The task is to find which of 13 crystals that contain sulfur reaches a minimum direct gap of 2.4 eV ±0.1 eV. Candidates are run one by one with HSE06@PBE in GPAW 26.7.0. Relaxation was done separately, with PBE.

Candidates and their known mean atomic mass:

```
candidate,structure,mean atomic mass (u)
Cd6Se5S,P3m1,91.78
Pb8Te3Se3S2,Pmm2,146.34
ZnCd2S3,I-4m2,64.40
Y2GeS4,I-4m2,54.10
AlGaS3,R32,38.58
Be3HgS4,Cm,44.48
Zn2SeS,Pmn2_1,60.45
ReTeS,F-43m,115.29
MgCdS2,R3m,50.21
Zn2SeS,Pmc2_1,60.45
In2CdS4,spinel,67.18
Mg2Zn2SeS3,P3m1,44.32
AgHgAsS3,Cc,79.93
```

Earlier results for crystals that contain sulfur show that a higher mean atomic mass mostly goes with a smaller minimum direct gap, which guides the choice here.

First candidate Pb8Te3Se3S2, result 0.8 eV. Too low. A lower mean atomic mass should help, so the next candidate is In2CdS4, with a mean atomic mass of 67.18 u. It gives 2.0 eV. A straight line through the last two results puts the target at a mean atomic mass of about 40.79 u. Closest among those left is AlGaS3 (38.58 u), which gives 2.4 eV. So this one matches 2.4 eV, and the search ends here.